The question considered here is at which share of B replaced by Al the transverse speed of sound of BN (zinc blende) reaches 10.47 km/s, to within 0.20 km/s. It is answered by calculations with PBEsol in Quantum ESPRESSO. The available settings are restricted to 0, 25, 50, 75 and 100 %, and no intermediate values can be computed.

The first run, at 50 %, gives 7.26 km/s.
The value falls short of the target. One run alone does not indicate the direction of change, so a further run follows at 25 %, giving 8.38 km/s.
Proceeding further in the same direction, the next run is made at 0 %. It gives 10.52 km/s.
This value lies within the tolerance, so no further runs are needed.
An interpolation between the runs places the exact value of 10.47 km/s at approximately 0.6 %.